The task is to find which of 13 crystals of three elements has a volume per atom of 18.3 Å³, within 0.6 Å³. The volume per atom is calculated for one candidate at a time, with r2SCAN+D3(BJ)-ATM in the unnamed code.

The mean atomic mass is already known for every candidate and is listed below:

| candidate | mean atomic mass (u) |
|---|---|
| MgZn3Se4 (Cm) | 67 |
| YNbO4 (P2_1) | 41 |
| Mo2Se3S (P3m1) | 77 |
| Zr4S5O3 (Pm) | 48 |
| GaInTe3 (R32) | 113 |
| AlI3O9 (P6_3) | 42 |
| GeSnS4 (I4_1/a) | 53 |
| H2C7S6 (P-1) | 19 |
| MgCdSe2 (I-42d) | 74 |
| AlIn2N3 (Cm) | 50 |
| ReMoS4 (Pm) | 68 |
| CaCu2O3 (Pmmn) | 36 |
| BaSrO2 (P4/mmm) | 64 |

To decide which candidate to try, we rely on earlier results for crystals of three elements, in which those with a higher mean atomic mass mostly also have a larger volume per atom.

1. Beginning with AlI3O9, we find a volume per atom of 14.0 Å³.
2. The value is too low. A higher mean atomic mass should help, so we take BaSrO2, whose mean atomic mass is 64 u, and obtain 19.2 Å³.
3. The result is too high, so we pick GeSnS4, which has a lower mean atomic mass of 53 u. Its calculation gives 24.3 Å³.
4. This goes against the rule of thumb, since GeSnS4 lands further from the target. Other things than the mean atomic mass matter too, and the search carries on. Since the result is above the target, we turn to a crystal with a lower mean atomic mass, namely Zr4S5O3 (48 u). It gives 18.5 Å³.

We have therefore found the crystal in question and can stop here.